The aim is to find the pressure at which the lattice parameter a of TlBi (CsCl type) reaches 3.8836 Å, to within 0.0030 Å. Calculations with revPBE+D3(BJ) in VASP 6.6.1 are used for this. The choice of setting is confined to 0, 0.5, 1 and 1.5 GPa.

First run: 3.8924 Å at 0 GPa. The value so far is too high. Since pressure usually shortens the lattice parameters, the next setting is 1 GPa, which gives 3.8646 Å. From the last two runs, a linear estimate places the target at roughly 0.32 GPa. The run at 0.5 GPa, the nearest setting, yields 3.8781 Å. No available setting gives 3.8836 Å within the tolerance. The neighbouring settings 0 GPa and 0.5 GPa bracket it, and 0.5 GPa is the closer, with 3.8781 Å. On a straight line between them, the target is reached at about 0.31 GPa.